We want to find the biaxial strain in the (0001) plane at which the minimum optical phonon frequency of Ni3S2 (R32) reaches 169.2 cm⁻¹, within 2.0 cm⁻¹. To answer this, we run calculations with PBE in the unnamed plane-wave code. The calculations are possible at -3, -1.5, 0, +1.5 and +3 % and at no other setting.

We begin with a run at −1.5 %, which gives 193.2 cm⁻¹. The value lies above the target. Since a single run does not tell us the direction, we try −3 % next and obtain 201.9 cm⁻¹. A straight line through the last two runs reaches the target at about +2.6 %. The nearest available setting is +3 %, which gives 157.3 cm⁻¹. The last two runs suggest, by a straight line, that the target lies at about +1.4 %. We therefore run at +1.5 %, the closest available choice, and get 170.0 cm⁻¹. This meets the target of 169.2 cm⁻¹ within the tolerance, and the search finishes after four runs.